## The Fermi velocity of crystals of three elements: a search for a given value

The question was which of 8 crystals of three elements had a Fermi velocity of 3.540 ×10⁵ m/s, within 0.050 ×10⁵ m/s. The Fermi velocity was calculated for one candidate at a time with r2SCAN in Quantum ESPRESSO. Relaxation of the crystal structures had been carried out beforehand with LDA. The following table lists the known mean atomic mass of each candidate.

```
candidate     structure  mean atomic mass (u)
TiMoN2            P-3m1                    43
HfMoN2            P-3m1                    76
NiPtSi2            P4mm                    77
Li2ScTa            Pmm2                    60
NiIrSi2            P4mm                    77
CrWB2              Amm2                    64
NbNiSi     half-Heusler                    60
ZrMoN2            P-3m1                    54
```

Among crystals of three elements, earlier results had shown that a higher mean atomic mass was mostly accompanied by a higher Fermi velocity. I used this to choose the next candidate.

The first candidate was HfMoN2, whose Fermi velocity came out as 4.076 ×10⁵ m/s. Since the result was too high, the next candidate was chosen with a lower mean atomic mass. This was Li2ScTa (60 u), which gave 3.562 ×10⁵ m/s. This crystal therefore matched the target of 3.540 ×10⁵ m/s, and the search was complete after two runs.